The task is to find the share of P replaced by N at which AlGa2InP4 (P-42m) has a mean nearest-neighbour distance of 2.384 Å, to within 0.020 Å, using calculations with PBEsol in Quantum ESPRESSO 7.5. For this task, the runs have been set up at 0, 25, 50 and 75 % and at no other settings.

As a starting point we take 25 %, and the result is 2.160 Å. The result falls short of the target. To find out which way to move, we need a second run, at 0 %, and this one gives 2.389 Å. At 0 % the result of 2.389 Å lies within the tolerance, and after two runs the search is complete. For an exact value of 2.384 Å, interpolation between the runs gives a setting of about 0.5 %.